## A crystal with a set electron mean free path at 300 K, chosen from crystals that contain magnesium

The task is to find, among 10 crystals that contain magnesium, a crystal whose electron mean free path at 300 K lies within 0.40 nm of 14.07 nm. Candidates are calculated one after the other with PBEsol in the unnamed code. Earlier calculations provide the Drude plasma energy for every candidate, as listed in the table.

| candidate | structure | Drude plasma energy (eV) |
|---|---|---|
| SrMg2InGe | I4mm | 4.152 |
| MgB2 | P6/mmm | 7.125 |
| LiMg | CsCl type | 7.031 |
| BaMgIn3 | I-4m2 | 3.850 |
| Ca3MgO | Pm-3m | 3.588 |
| MgPd3 | I4/mmm | 3.657 |
| MgAu | CsCl type | 8.826 |
| MgCuSn | half-Heusler | 7.034 |
| MgAgSn | half-Heusler | 6.679 |
| CaMg3 | Fm-3m | 5.014 |

The search is guided by earlier results for crystals that contain magnesium, in which those with a higher Drude plasma energy mostly also have a longer electron mean free path at 300 K.

The first candidate is MgCuSn, and its electron mean free path at 300 K comes out as 20.17 nm.

This is too high, so a crystal with a lower Drude plasma energy is next: SrMg2InGe, whose Drude plasma energy is 4.152 eV. It gives 13.92 nm.

This matches the target of 14.07 nm, so the search stops with this crystal.